### Which of the crystals of space group Fmm2 has the wanted band gap

Which of 8 crystals of space group Fmm2 has a band gap of 0.280 eV, within 0.070 eV? We calculate the band gap one candidate at a time with PBE+D3(BJ) in CP2K.

Earlier calculations provide the following values of mean nearest-neighbour distance for the candidates.

```
candidate	mean nearest-neighbour distance (Å)
ZnAl2P2I2	2.42
Ag2AuSn3	2.87
Ga3InSb2P2	2.49
GaIn3Sb2P2	2.55
MgZn3Se2S2	2.39
Sr4BiSb	3.38
Al2GaInSb2As2	2.56
Li3PSe2S2	2.24
```

In crystals of space group Fmm2, a smaller band gap mostly goes with a larger mean nearest-neighbour distance, according to earlier results. This guides the search.

For Li3PSe2S2, the first candidate, the band gap is 2.200 eV.

Above target. Ag2AuSn3 has a larger mean nearest-neighbour distance, 2.87 Å, and gives 0.000 eV.

Below target. Al2GaInSb2As2 has a smaller mean nearest-neighbour distance, 2.56 Å, and gives 0.251 eV.

The result meets the target of 0.280 eV, so this is our crystal.